# Screening crystals of space group P6_3mc for a chosen formation energy

We are looking among 9 crystals of space group P6_3mc for one with a formation energy of -0.362 eV/atom, give or take 0.040 eV/atom. Each candidate is calculated separately with BEEF-vdW in VASP. The table shows the mean nearest-neighbour distance of every candidate, taken from earlier calculations.

```
candidate  mean nearest-neighbour distance (Å)
TaAlMoC                                  2.302
MoSiC2                                   1.936
Ga4SbP3                                  2.435
TaSiC2                                   1.967
MoN                                      2.154
WSiC2                                    1.938
NbSiC2                                   1.965
ZrTaAlC                                  2.390
TiTaAlC                                  2.316
```

Earlier results for crystals of space group P6_3mc show that those with a larger mean nearest-neighbour distance mostly have a lower formation energy. We use this to choose the next candidate.

The first candidate is NbSiC2, and its formation energy comes out as 0.097 eV/atom.

That is too high, so the next pick has a larger mean nearest-neighbour distance: MoN, at 2.154 Å. It gives -0.344 eV/atom.

This is the crystal we were after, found after two runs.